At which biaxial strain in the (0001) plane does the volume per atom of ScInO3 (R3c) come to 12.30 Å³, within 0.02 Å³? We settle this by calculations with PBEsol in Quantum ESPRESSO. Calculations are available only at the following settings: -2, -1, 0, +1 and +2 %.

The search opens with a run at +1 %, which gives 12.25 Å³. The value so far is too low. Since stretching a crystal usually gives it more volume, the next setting to try is +2 %, which gives 12.37 Å³. The search ends without a match. The target of 12.30 Å³ lies between the results for +1 % and +2 %, two neighbouring settings, yet neither is close enough. Of the two, +1 % comes nearest, with 12.25 Å³. Interpolating linearly between them places the target at roughly +1.4 %.